This search covers 10 sheets that contain hafnium. The aim is an electron affinity of 4.91 eV, with a tolerance of 0.10 eV, and the electron affinity is computed with PBEsol in Quantum ESPRESSO for one candidate at a time.

Earlier calculations already give the mean nearest-neighbour distance for every candidate. These values are collected here.

```
candidate  mean nearest-neighbour distance (Å)
ZrHfTiSe6                               2.5858
Hf4Se3S5                                2.5635
Hf3Se5S                                 2.6235
HfGeO3                                  2.0122
ZrHfSnS6                                2.5443
HfSnO3                                  2.0956
HfSnS4                                  2.5385
ZrHfO4                                  2.0914
HfPt2SnS8                               2.4144
Zr3HfS12                                2.3335
```

We let earlier results guide the search. For sheets that contain hafnium, those with a larger mean nearest-neighbour distance have mostly shown a larger electron affinity.

A first run for ZrHfO4 yields 3.36 eV. Since the value is too low, we picked Zr3HfS12, which has a larger mean nearest-neighbour distance of 2.3335 Å. The result is 4.96 eV. With this value inside the tolerance, the search is complete and this crystal is the answer.